# Finding a crystal with the wanted heat capacity at 300 K among crystals of space group P2_13

Which of 13 crystals of space group P2_13 has a heat capacity at 300 K of 21.65 J/(K·mol of atoms), within 0.10 J/(K·mol of atoms)? We calculate the heat capacity at 300 K one candidate at a time with PBEsol in VASP. For each candidate, we already know the volume per atom from previous calculations. The table collects these values.

| candidate | volume per atom (Å³) |
|---|---|
| RuSi | 12.90 |
| IrSbTe | 21.88 |
| IrSbS | 18.23 |
| AlRu | 13.71 |
| FeSi | 10.70 |
| PdAsSe | 18.73 |
| IrSbSe | 19.73 |
| IrAsSe | 17.50 |
| AlPt | 14.42 |
| PdAsS | 17.34 |
| ReSi | 13.52 |
| PdBiSe | 22.10 |
| OsSi | 13.39 |

We choose candidates using a trend from earlier results for crystals of space group P2_13: where the volume per atom is larger, the heat capacity at 300 K is mostly higher.

Our first calculation, for IrSbTe, yields 23.95 J/(K·mol of atoms).

The result is too high. Next comes AlPt, whose volume per atom is smaller at 14.42 Å³, and it yields 23.21 J/(K·mol of atoms).

Since the value is too high, we try RuSi, which has a smaller volume per atom (12.90 Å³). It gives 21.59 J/(K·mol of atoms).

This crystal matches the target of 21.65 J/(K·mol of atoms), and the search ends.